# A target effective hole mass among crystals that contain nitrogen

Which of these 12 crystals that contain nitrogen has an effective hole mass of 1.0 mₑ, within 0.1 mₑ? We calculate the effective hole mass one candidate at a time with r2SCAN in VASP 6.6.1. Before these calculations, the structures had been relaxed with PBEsol.

Earlier calculations provide the minimum direct gap for every candidate, listed in the following table.

| candidate | structure | minimum direct gap (eV) |
|---|---|---|
| ScAlInN3 | P3m1 | 1.701 |
| SiGe2CN4O2 | P1 | 4.471 |
| YScN2 | P4/mmm | 0.393 |
| AlB4N5 | R3m | 4.454 |
| Y5GaN6 | P-6m2 | 1.364 |
| YAl2GaN4 | P2/m | 1.905 |
| Y2AsN | P3m1 | 1.721 |
| Mg2SiSnN4 | I-4 | 2.956 |
| AlInAsN3 | P2_1 | 1.736 |
| AlGa2BN4 | Pm | 3.382 |
| In3BN4 | P3m1 | 0.440 |
| ScInN2 | I-42d | 2.768 |

For crystals that contain nitrogen, earlier results point to a pattern: when the minimum direct gap is larger, the effective hole mass is mostly larger as well. We choose candidates with that in mind.

1. The first calculation, for YAl2GaN4, gives an effective hole mass of 0.5 mₑ.
2. Too low. We move to a larger minimum direct gap and take Mg2SiSnN4, with 2.956 eV, which gives 1.1 mₑ.

That is close enough to 1.0 mₑ. This crystal is the answer, and the search took two runs.